For NaLuC4 (Cm), the strain along [100] under uniaxial stress required for a minimum direct gap of 4.263 eV within 0.010 eV is located by successive HSE06@PBE runs in GPAW 26.7.0. Geometries were taken from a preceding PBEsol relaxation. Calculations are available only at the following settings: -2, -1, 0, +1 and +2 %.

The first setting, −2 %, yields 4.068 eV. An extreme setting was tried first. Its result was too low, which leaves only the settings on one side of it. Of these, −1 % is run next and gives 4.121 eV. A linear fit to the two most recent results places the target near +1.7 %. At +2 %, the nearest setting available, the result is 4.270 eV. With this result inside the tolerance, the search concludes after three runs.

All runs described above are listed below in the order performed.

| strain (%) | minimum direct gap (eV) |
|---|---|
| −2 | 4.068 |
| −1 | 4.121 |
| 2 | 4.270 |